### Finding a crystal with a given defect formation energy among aluminium vacancies

This page records a search among 11 aluminium vacancies for a defect formation energy of 5.94 eV, with a tolerance of 0.40 eV. Each candidate is calculated in turn with MACE-MPA-0 in MACE. From previous calculations, the outward shift of the neighbours of each candidate is as follows.

| candidate | crystal structure | defect | mean outward shift of neighbours (Å) |
|---|---|---|---|
| Al4Cu3 | C2/m | Al vacancy (next to 7 Al and 5 Cu), cell of 34 atoms | -0.039 |
| Al4CoCu2Ir | Cmm2 | Al vacancy (site 2 of 3), cell of 31 atoms | -0.027 |
| ZnAl4CdO8 | F-43m | Al vacancy, cell of 27 atoms | 0.228 |
| AlGaCu2O4 | P-3m1 | Al vacancy, cell of 31 atoms | 0.160 |
| Al3Ga2InN6 | P3m1 | Al vacancy (site 3 of 3), cell of 35 atoms | 0.433 |
| CrAl | P4/nmm | Al vacancy, cell of 31 atoms | -0.032 |
| ScAl2GaO6 | R3 | Al vacancy (site 1 of 2), cell of 39 atoms | 0.181 |
| Ti3Al8Mo | Imm2 | Al vacancy (site 4 of 8), cell of 23 atoms | -0.038 |
| MgAl4CuO8 | F-43m | Al vacancy, cell of 27 atoms | 0.202 |
| Sc4AlN5 | R-3m | Al vacancy, cell of 39 atoms | 0.141 |
| Al2AsP | Cm | Al vacancy (site 1 of 6), cell of 47 atoms | -0.137 |

For aluminium vacancies, previous results suggest that the defect formation energy is usually higher when the outward shift of the neighbours is larger. This steers the search.

The first candidate is the Al vacancy in ZnAl4CdO8, and its defect formation energy comes out as 10.94 eV. Too high, then, so we look for a smaller outward shift of the neighbours and pick the Al vacancy in CrAl (-0.032 Å). The result is 1.63 eV. The last two results, taken on a straight line, reach the target at an outward shift of the neighbours of approximately 0.088 Å. The candidate closest to this value is the Al vacancy in Sc4AlN5 (0.141 Å), for which the result is 6.77 eV. Since the value is too high, a crystal with a smaller outward shift of the neighbours comes next. That is the Al vacancy in Al4CoCu2Ir, at -0.027 Å, and it yields 2.56 eV. The search has ended without a match. Going by the results so far and the rule that guided the search, the crystal we are after should have an outward shift of the neighbours between -0.027 Å and 0.141 Å, but none of the untried candidates falls in that range. The nearest result was for the Al vacancy in Sc4AlN5, at 6.77 eV.